Finding the thickness of a film with (11-20) faces that gives TaWC (P3m1) a chosen density of states near the Fermi level

We look for the thickness of a film with (11-20) faces at which TaWC (P3m1) has a density of states near the Fermi level of 0.83 states/eV per atom, within 0.01 states/eV per atom, using PBEsol in VASP. We can run the calculations at 4.6, 6.1, 7.7 and 9.2 Å, and at no other settings.

At 9.2 Å, the first result is 0.67 states/eV per atom. Starting from an extreme setting gave a value that is too low. That leaves settings on one side only, and the next run, with 7.7 Å, gives 0.72 states/eV per atom. We are closer, but not there yet. Going further, to 4.6 Å, gives 0.83 states/eV per atom. The result lies within the tolerance, and the search is done after three runs.